The question is at which biaxial strain in the (001) plane the density of SiGe (zinc blende) reaches 3.93 g/cm³, within 0.01 g/cm³, and Tersoff calculations in LAMMPS 22 Jul 2025 are used to find it. Keep in mind that the available settings are limited to -0.75, 0, +0.75 and +1.5 %.

Starting at +1.5 %, the calculation yields 3.86 g/cm³. Because stretching a crystal usually lowers its density, a result that is too low points toward 0 %. Running that setting gives 3.93 g/cm³. That is within the tolerance of the target, so the search stops here.